The task is to find which of 9 crystals of space group R3m reaches an elastic constant C33 of 111 GPa ±20 GPa. Candidates are run one by one with SevenNet-l3i5 in SevenNet 0.13.0. Each candidate's mean nearest-neighbour distance, from earlier calculations:

| candidate | mean nearest-neighbour distance (Å) |
|---|---|
| AlInCu3O6 | 1.956 |
| TiMoCN | 2.123 |
| HfVCN | 2.149 |
| AlAgTeS | 2.677 |
| Al5Sb4As | 2.637 |
| MgSnBi2 | 2.933 |
| CaMg2HgS4 | 2.703 |
| In4BiAsP2 | 2.651 |
| MgScGaO4 | 1.991 |

For crystals of space group R3m, previous calculations show mean nearest-neighbour distance and elastic constant C33 mostly moving in opposite directions: a larger mean nearest-neighbour distance, a lower elastic constant C33. The choice follows from that. I started with AlInCu3O6. Its elastic constant C33 comes out as 202 GPa. Too high. A larger mean nearest-neighbour distance should help, so TiMoCN (2.123 Å) comes next and yields 545 GPa. The result of TiMoCN moved away from the target, so the mean nearest-neighbour distance is only part of the picture. Since the value is too high, the next candidate is MgSnBi2, whose mean nearest-neighbour distance is larger (2.933 Å). Result: 29 GPa. Joining the last two results by a straight line, the target falls at a mean nearest-neighbour distance of about 2.804 Å. Next is CaMg2HgS4, at 2.703 Å: 118 GPa. It matches 111 GPa, which ends the search after four runs.